Question: which of 10 crystals that contain fluorine reaches a Debye temperature of 531.5 K, within 10.0 K? I compute candidates one by one using WC in SIESTA 5.4.2. Earlier calculations supply the following mean nearest-neighbour distances for the candidates.

| candidate | mean nearest-neighbour distance (Å) |
|---|---|
| CaPbF4 (R-3m) | 2.38 |
| Na2YTe2F (Cmmm) | 2.71 |
| BaPbF6 (R-3m) | 2.20 |
| Al2InF9 (P-3m1) | 1.84 |
| CaCdPF (P4/nmm) | 2.52 |
| Li2ZrF6 (P-31m) | 2.02 |
| MgAuF3 (cubic perovskite) | 2.13 |
| Li2HfF6 (P-31m) | 2.01 |
| Li2NbF6 (P-31m) | 2.00 |
| LuTeF (R-3m) | 2.65 |

Within crystals that contain fluorine, earlier results link a larger mean nearest-neighbour distance to a lower Debye temperature in most cases. I let this steer the search.

First, Na2YTe2F: 243.6 K. Too low. I pick Li2NbF6, with a smaller mean nearest-neighbour distance of 2.00 Å, and get 451.8 K. That is too low, so I turn to a crystal with a smaller mean nearest-neighbour distance: Al2InF9, at 1.84 Å. It gives 535.9 K. This crystal fits the requirement. Search complete.